### Finding a crystal with a specified surface energy among films that contain antimony

The goal is a crystal with a surface energy of 0.680 J/m², within 0.010 J/m². The candidates are 13 films that contain antimony. We compute them one after another with PET-MAD-S 1.6+D3(BJ) in UPET. Known values of the mean nearest-neighbour distance, from earlier calculations, are listed for each candidate in the table.

\begin{tabular}{lrrr}
\hline
candidate & crystal structure & film & mean nearest-neighbour distance (Å) \\
\hline
Li3Zn2SbO6(010) & C2/m & 4.5 Å & 1.9437 \\
Al2Ga3SbAs3N3(10-10) & P31m & 15.4 Å & 2.1142 \\
AlGa2SbP2(11-20) & P3m1 & 6.1 Å & 2.3888 \\
GaIn2SbAs2(11-20) & P3m1 & 8.8 Å & 2.5571 \\
AlGa2Sb2As(100) & Imm2 & 8.6 Å & 2.5406 \\
Al2SbP(11-20) & R3m & 8.2 Å & 2.4193 \\
Ga2InSb3(100) & Imm2 & 4.4 Å & 2.6498 \\
GaInSbAs(11-20) & R3m & 6.5 Å & 2.5272 \\
Al4BSb5(100) & Imm2 & 6.3 Å & 2.4920 \\
In3Sb2P(010) & Imm2 & 20.1 Å & 2.6411 \\
InBSbP(11-20) & P3m1 & 7.9 Å & 2.1511 \\
Al2InSb3(11-20) & P3m1 & 4.5 Å & 2.6475 \\
AlGa2InSb4(11-20) & P3m1 & 4.4 Å & 2.6318 \\
\hline
\end{tabular}

Among films that contain antimony, those with a larger mean nearest-neighbour distance mostly have a lower surface energy, according to earlier results. The search uses this trend. The search begins with InBSbP(11-20). Its surface energy is 0.760 J/m². This exceeds the target. The next candidate has a larger mean nearest-neighbour distance. We choose AlGa2SbP2(11-20), with 2.3888 Å, which yields 0.828 J/m². AlGa2SbP2(11-20) departs from the expected trend. Its result lies further from the target. Other factors besides the mean nearest-neighbour distance must matter. Since the value is above the target, we try Al2SbP(11-20), with a larger mean nearest-neighbour distance of 2.4193 Å. This gives 0.770 J/m². The result is too high. We therefore pick a crystal with a larger mean nearest-neighbour distance: Al4BSb5(100), at 2.4920 Å. It gives 0.802 J/m². The result for Al4BSb5(100) moved away from the target, against the rule of thumb. The mean nearest-neighbour distance is therefore not the only factor. The search continues. Since the value is above the target, we try GaIn2SbAs2(11-20), with a larger mean nearest-neighbour distance of 2.5571 Å. This gives 0.680 J/m². The search is complete after five runs, as this crystal meets the target within the tolerance.